The target is a longitudinal speed of sound of 6.208 km/s, within 0.100 km/s, among 11 crystals that contain cadmium. Calculations with SevenNet-l3i5 in SevenNet were done for one candidate at a time. The following table shows the volume per atom of each candidate, which was obtained in earlier calculations.

```
candidate      structure  volume per atom (Å³)
ZnCd2F6            P-3m1                  12.9
MgGa3InCdO8          R3m                  12.0
MgCd2S3             P3m1                  25.1
Sr4MgCdSi4O14        P-4                  14.8
Rb2Cd8AsP5          P2/m                  26.6
GaInCd2O5       P6_3/mmc                  14.1
MgCdPb2Sb4           I-4                  38.6
CdCu2SnTe4          Ama2                  31.0
Cd4PbS5             C2/m                  22.0
ZnCd3O4            P-43m                  15.8
CdCu2SnO4          P-3m1                  15.2
```

Among crystals that contain cadmium, previous results show that the longitudinal speed of sound is mostly lower where the volume per atom is larger, so the choice was guided by the volume per atom.

I began with ZnCd2F6, which gives 4.543 km/s.

Since the result is too low, I moved to MgGa3InCdO8, whose volume per atom is smaller at 12.0 Å³, and this gives 6.208 km/s.

Since this is within the tolerance, the search ended here with the crystal that was being looked for, having needed two runs.